# Which biaxial strain in the (001) plane gives MgMn2Se3 (Cmcm) the volume per atom we want?

I want the volume per atom of MgMn2Se3 (Cmcm) to come to 20.28 Å³, within 0.06 Å³, and I search for the biaxial strain in the (001) plane that achieves this with PBE calculations in GPAW. Runs are available at -1.5, 0, +1.5 and +3 % and at no other setting.

Starting at 0 %, I obtain 19.89 Å³.

The current result is too low. I use the fact that stretching a crystal usually gives it more volume to choose the side, and run +1.5 %. The result is 20.31 Å³. That is close enough to 20.28 Å³, and the search ends.